# Which pressure gives Ca2TaSbO6 (I4/m) the right density

The question here is at which pressure the density of Ca2TaSbO6 (I4/m) reaches 6.13 g/cm³, within 0.01 g/cm³. We'll answer it with r2SCAN+D3(BJ) calculations in the unnamed plane-wave code. The runs are limited to 0, 2, 4 and 6 GPa, with nothing in between.

Starting at 4 GPa, we get 6.06 g/cm³. We know that pressure raises the density. With the current value too low, the sensible next step is 6 GPa, and that gives 6.13 g/cm³. So we're within the tolerance, and that ends the search.